Task: find, among 9 crystals of three elements, a crystal whose volume per atom is 13.328 Å³ (tolerance 0.400 Å³). Method: PBEsol, program: VASP, one candidate per run. The mean atomic mass is already known for each candidate and is listed below.

| candidate | structure | mean atomic mass (u) |
|---|---|---|
| Li6AsN | P-6m2 | 16.3 |
| CsSbO2 | C2/c | 71.7 |
| MnAl2W | P4/mmm | 73.2 |
| RbZn4As3 | P4/mmm | 71.5 |
| ZrSiN2 | P4/mmm | 36.8 |
| SnSiO4 | P321 | 35.1 |
| Ga4PN3 | Amm2 | 44.0 |
| KCaI3 | cubic perovskite | 92.0 |
| NiGe3S4 | Pmmm | 50.6 |

In earlier results for crystals of three elements, the mean atomic mass and the volume per atom mostly rise together: a higher mean atomic mass, a larger volume per atom. This trend guides the search among the candidates.

1. We start with NiGe3S4. The result is 16.857 Å³.
2. The value is above the target. The next candidate, Ga4PN3, has a lower mean atomic mass of 44.0 u and yields 13.388 Å³.

With 13.388 Å³, Ga4PN3 fulfils the condition after two runs.